Goal: a density of 8.722 g/cm³, with a tolerance of 0.200 g/cm³. Candidates: 9 crystals of space group C222. Method: r2SCAN in VASP 6.6.1, one crystal per run. Each candidate comes with a known mean atomic mass, as follows:

```
candidate    mean atomic mass (u)
Sc4GeSnTe8                     99
HfTa2VO8                       60
Sr2AuPd3Ge4                    98
Sc2TaNbO8                      41
Zr2HfTiS8                      55
ZrHfGe2Se8                     87
CuAg3Au8                      164
HfTa2Si6                       79
ZrHfSn2S8                      64
```

Among crystals of space group C222, those with a higher mean atomic mass mostly have a higher density, according to earlier results. The choice follows that. A first run on HfTa2VO8 returns a density of 7.623 g/cm³. Too low. A crystal with a higher mean atomic mass comes next: HfTa2Si6, at 79 u. It gives 8.785 g/cm³. This is the crystal that was looked for.